# A target interlayer binding energy among sheets that contain gallium

We search 8 sheets that contain gallium for an interlayer binding energy of 0.3141 J/m² within 0.0040 J/m², calculating each candidate separately with MACE-MPA-0+D3(BJ) in MACE.

Earlier calculations give the layer spacing of each candidate, listed below.

| candidate | form | layer spacing (Å) |
|---|---|---|
| GaSe | turned 180°, Se over a hollow | 7.9026 |
| GaInTeSe | turned 180°, Se over Te | 9.0548 |
| Ga2TeSe | parallel, Te over Ga | 8.0912 |
| GaInSeS | turned 180°, Se over S | 8.6368 |
| Ga2SeS | parallel, S over a hollow | 8.0450 |
| GaInSe2 | turned 180°, Se over a hollow | 8.1379 |
| GaTe | parallel, Te over a hollow | 8.0607 |
| GaInS2 | parallel, S over a hollow | 7.9781 |

The search draws on a trend from earlier results: sheets that contain gallium with a larger layer spacing mostly have a lower interlayer binding energy.

1. First, we calculate GaInS2 and obtain 0.3184 J/m².
2. To bring the value down, the next candidate is Ga2SeS, with a larger layer spacing of 8.0450 Å. It gives 0.3105 J/m².

With this result inside the tolerance, the search is complete.